Using PBEsol in Quantum ESPRESSO 7.5, I look for the pressure at which Cs2SnCl6 (Fm-3m) reaches an effective electron mass of 0.40 mₑ, within 0.01 mₑ. The settings I can compute are limited to 0, 1.5, 3, 4.5 and 6 GPa.

The first run, at 0 GPa, gives 0.55 mₑ. My first run used the setting at one end of the range, and its result came out too high. That leaves only settings on one side, so I ran 1.5 GPa next, which gives 0.45 mₑ.

The value moved the right way but stopped short, so I try 3 GPa, further along. It gives 0.40 mₑ. The value is close enough to 0.40 mₑ, so I end the search after three runs.